Tuning of Ga2SbAs (P3m1) toward a target mean nearest-neighbour distance by means of the share of Ga replaced by In

The question addressed here is which share of Ga replaced by In yields a mean nearest-neighbour distance of 2.6161 Å for Ga2SbAs (P3m1), within 0.0020 Å. It is answered by PET-MAD-S 1.6 calculations in UPET 0.3.1. The set of settings for which runs are possible is limited to 0, 25, 50, 75 and 100 %.

The search is started at 75 %, which yields 2.6218 Å. The result exceeds the target. The direction of change cannot be inferred from one run alone, so a second run is made at 100 %. It gives 2.6891 Å.

The last change moved the result away from the target. The setting is therefore changed in the opposite direction, to 50 %, which gives 2.6168 Å. The result therefore agrees with the target of 2.6161 Å within the tolerance, so no further runs were made. In total, three runs were required.